Candidates from 13 crystals of space group Cm that contain carbon are calculated one by one with GFN1-xTB in tblite 0.8.0 until one has a mean nearest-neighbour distance of 1.938 Å within 0.020 Å. Known values of mean atomic mass for the candidates are given below.

| candidate | mean atomic mass (u) |
|---|---|
| Ti2CN | 30 |
| Si4GeSnC6 | 31 |
| Si5C7 | 19 |
| TaSi5Ge3C3 | 48 |
| Si7Ge2Sn3C2 | 52 |
| GeC7 | 20 |
| Si5Ge4SnC2 | 48 |
| Si4Ge2SnC | 49 |
| Si4SnC5 | 29 |
| Si7Ge2SnC2 | 40 |
| Si5Ge2C5 | 29 |
| Si3Ge4Sn2C | 62 |
| Si10SnC | 34 |

The choice uses the trend found earlier for crystals of space group Cm that contain carbon: a higher mean atomic mass mostly comes with a larger mean nearest-neighbour distance.

The search begins with Si5Ge4SnC2, with a mean nearest-neighbour distance of 2.156 Å.

Since the result is too high, we turn to a lower mean atomic mass and take Si4GeSnC6 (31 u). It gives 1.929 Å.

This crystal matches the target of 1.938 Å within tolerance and is the one sought, found after two runs.